Calculations with r2SCAN in VASP 6.6.1 are used to find the strain along [100] under uniaxial stress for which RuP2 (Pnnm) attains a volume per atom of 14.68 Å³, to within 0.01 Å³. The settings considered here are restricted to 0, +1, +2 and +3 %.

Starting at 0 %, the calculation gives 14.56 Å³. It is known that stretching a crystal usually gives it more volume. With the current value too low, the calculation was therefore repeated at +2 %, which yielded 14.69 Å³. The target is thus reached within the tolerance, and the search was completed after two runs. Exactly 14.68 Å³ is estimated, by interpolation between the runs, to lie at about +1.85 %.